For SrTiO3 (cubic perovskite) we ask which strain along [110] under uniaxial stress gives a volume per atom of 12.071 Å³ within 0.007 Å³. The answer comes from a series of rigid-ion Morse calculations carried out in LAMMPS 22 Jul 2025. We can only run the calculation at the following settings: -0.8, 0, +0.8 and +1.6 %.

Our first calculation is at +1.6 %. It gives 12.171 Å³.

The current value is too high, and since stretching a crystal usually gives it more volume, we choose +0.8 % for the next run. It yields 12.121 Å³.

A linear estimate from the last two runs puts the target near 0.00 %. We run at 0 %, the closest available setting, and get 12.072 Å³.

This matches the target of 12.071 Å³ within the tolerance, so the search stops after three runs.